I sought, among 12 films that contain sodium, a crystal with an ionisation energy of 5.389 eV within 0.100 eV. The ionisation energy was computed with PBE in CP2K 2026.2, one candidate at a time. The geometries come from an earlier relaxation with PBEsol. I begin with the band gap of the candidates, known from earlier calculations and given in the table below.

```
candidate         crystal structure                    film  band gap (eV)
Na3Sb(0001)                P6_3/mmc                  14.2 Å           0.60
Na3PS4(001)                       –  14 Å, S at the surface           2.44
NaLiCl2(110)                 P4/mmm                  13.4 Å           5.44
Na2TaNbO6(11-20)                R-3                  11.0 Å           2.81
NaSi2N3(110)                 Cmc2_1                  14.3 Å           3.23
RbNaLi2O2(100)               Pmn2_1                   5.2 Å           1.40
NaCl(110)                 rock salt                  11.9 Å           4.32
Na3Ag2Cl5(010)                 Immm                   5.5 Å           2.34
Na3VO4(100)                   I-42m                   7.5 Å           1.95
NaLiAl2O4(010)                 C2/m                   4.3 Å           2.40
NaNbO3(11-20)                   R3c                  11.0 Å           2.53
NaBiS2(010)                    Fdd2                   5.8 Å           1.00
```

To choose among the candidates, I rely on a trend seen in earlier results for films that contain sodium: where the band gap is larger, the ionisation energy is mostly higher as well. The first candidate is NaNbO3(11-20), with an ionisation energy of 6.572 eV. Since the value exceeds the target, the next candidate should have a smaller band gap. I chose NaBiS2(010) (1.00 eV) and obtained 5.050 eV. The straight line through the previous two points meets the target at a band gap near 1.34 eV. I chose RbNaLi2O2(100), at 1.40 eV, as the nearest remaining candidate and found 2.678 eV. The result for RbNaLi2O2(100) does not follow the rule of thumb and lies further from the target. The band gap is therefore not the only factor, and I continue. As the value is too low, I went on to Na3PS4(001), whose band gap of 2.44 eV is larger. The calculation gives 5.805 eV. A straight line through the last two results puts the target at a band gap of about 2.30 eV. Of the remaining candidates, Na3Ag2Cl5(010) comes nearest, at 2.34 eV, and it gives 5.328 eV. I thus arrive at Na3Ag2Cl5(010), whose value of 5.328 eV meets the target of 5.389 eV.